Screening crystals that contain phosphorus by shear modulus

The aim is to find, among 13 crystals that contain phosphorus, one with a shear modulus of 58.58 GPa, within 3.00 GPa. Candidates are calculated one by one with r2SCAN+D3(BJ) in GPAW 26.7.0. The table lists the volume per atom for each candidate, taken from earlier calculations.

```
candidate     structure  volume per atom (Å³)
LiPSe2               Cc                  21.0
GaBP2             P-4m2                  15.6
AsP                 R3m                  18.8
PBr3               P6_3                  33.4
LiZnP      half-Heusler                  15.1
AlP            wurtzite                  20.3
PI3                P6_3                  40.5
AlGaInP3           P3m1                  21.9
NaSnP            P6_3mc                  24.9
GaAlP2            P-4m2                  20.3
AlGaSbP            Pmm2                  24.2
NaHgP            P6_3mc                  24.8
BP          zinc blende                  11.5
```

Earlier results for crystals that contain phosphorus show that a larger volume per atom mostly goes with a lower shear modulus. This guides the choice.

The first run, on LiPSe2, yields 17.78 GPa.

Too low, so the search moves to a smaller volume per atom and takes LiZnP (15.1 Å³), which yields 60.10 GPa.

With this result, the crystal sought is found after two runs.